At which share of O replaced by Se does the density of Na2O (antifluorite) come to 2.44 g/cm³, within 0.01 g/cm³? Calculations with PBEsol in VASP answer this. The settings that can be run are 0, 25, 75 and 100 %, and nothing in between.

Starting at 25 %, the result is 2.54 g/cm³. The value is too high. One run alone does not tell the direction, so we try 100 % next and get 2.67 g/cm³.

Since the last step went the wrong way, we go to 0 % instead and obtain 2.44 g/cm³. With this, the result is within the tolerance and we stop after three runs.